The aim is to find the thickness of a film with (10-10) faces at which AlN (wurtzite) has an electron affinity of 2.640 eV, to within 0.009 eV. Calculations use r2SCAN in VASP. The available runs cover 8.1, 10.8, 13.6 and 16.3 Å and no other settings.

The first run, at 13.6 Å, gives 2.585 eV.

Too low, but a single run does not tell us the direction. At 10.8 Å the result is 2.642 eV. That meets the target of 2.640 eV within the tolerance. The search ends after two runs.